The task is to find the pressure that gives CuPt3 (Pmmm) a Fermi velocity of 2.701 ×10⁵ m/s, to within 0.005 ×10⁵ m/s. The runs use PBE in CP2K. Calculations are available only at the following settings: 0, 2.5, 5, 7.5 and 10 GPa.

The first run, at 0 GPa, gives 2.632 ×10⁵ m/s. The opening run took the outermost setting and fell short of the target. This leaves a single direction open. Moving to 5 GPa gives 2.680 ×10⁵ m/s.

A straight line through the last two runs reaches the target at about 7.2 GPa. The nearest available setting is 7.5 GPa, which gives 2.703 ×10⁵ m/s. The result is close enough to the target of 2.701 ×10⁵ m/s, and the search stops here.